Target for this series: a volume per atom of 34.965 Å³ for MgCdHg2Te4 (Pmm2), within 0.200 Å³, by adjusting the share of Hg replaced by Zn. Calculations are done with PBE in VASP 6.6.1. The accessible settings are limited to 0, 25, 50, 75 and 100 %, and the answer is therefore confined to these values.

At 100 %, the result was 32.348 Å³. Since the first run already sat at the end of the range and fell short of the target, the only settings left to test are on the opposite side. Setting 50 % was taken next and gave 34.125 Å³. A linear estimate from the last two results places the target near 26 %. The run at 25 %, the closest setting available, gave 35.101 Å³. The target is thus met within the tolerance, and the search concludes.